# Finding the strain along [001] under uniaxial stress at which Zr3HfO8 (I-42m) reaches a chosen density

For Zr3HfO8 (I-42m), the question is what strain along [001] under uniaxial stress gives a density of 6.916 g/cm³, within 0.004 g/cm³. Runs at different settings were calculated in VASP 6.6.1 with PBE. It should be kept in mind that runs are possible only at 0, +0.5, +1 and +1.5 %.

The value at 0 %, the first setting tried, is 7.000 g/cm³. The current result is too high. From physics it is known that stretching a crystal usually lowers its density. Following this, the next run used +0.5 % and gave 6.972 g/cm³.

A straight line through the last two runs reaches the target at about +1.50 %. The nearest setting available is +1.5 %, which gives 6.916 g/cm³. Since this lies within the tolerance, no further runs are needed.